## Finding the biaxial strain in the (010) plane that gives AuHgPb8 (C222) a chosen mean nearest-neighbour distance

Calculations with PBE, run in the unnamed plane-wave code, can tell us at which biaxial strain in the (010) plane the mean nearest-neighbour distance of AuHgPb8 (C222) comes to 3.0295 Å, within a tolerance of 0.0020 Å. It helps to keep in mind that the calculations cover just -3, -1.5, 0, +1.5 and +3 %, and nothing beyond these settings.

A first calculation at 0 % yields 3.0181 Å. With the current result too low, physics offers a clear hint: stretching a crystal usually moves its atoms apart. Following that hint, the search moves to +1.5 %, which gives 3.0286 Å. This is close enough to the target of 3.0295 Å, so the search stops after two runs.